The aim is to set the share of Sn replaced by Ge so that MgZnSn2O6 (R3) reaches a mean nearest-neighbour distance of 1.93 Å, to within 0.01 Å. Calculations with rigid-ion Morse in LAMMPS are used for this. Runs are only possible at 0, 25, 50, 75 and 100 %.

At 100 %, the starting point, the value is 1.88 Å.
The first setting was the outermost one available. Its value was too low. So the remaining choices all lie on one side. We try 75 % next and obtain 1.91 Å.
From the last two runs, a linear estimate gives roughly 58 %. The closest setting we can use is 50 %. There the value is 1.93 Å.
That lies within the tolerance. The search is complete after three runs.